### Volume per atom of AgAu5 (P2/m) as a function of biaxial strain in the (001) plane

The question is at which biaxial strain in the (001) plane the volume per atom of AgAu5 (P2/m) comes to 16.77 Å³ to within 0.03 Å³. It is answered by calculations with PBEsol in SIESTA. Only the settings -1.2, 0, +1.2 and +2.4 % are available for the calculations.

An initial run at 0 % returns 16.97 Å³. At this stage the result is too high, and stretching a crystal usually gives it more volume. Setting −1.2 % is therefore run next. It gives 16.77 Å³. The value is within the tolerance, which ends the search after two runs.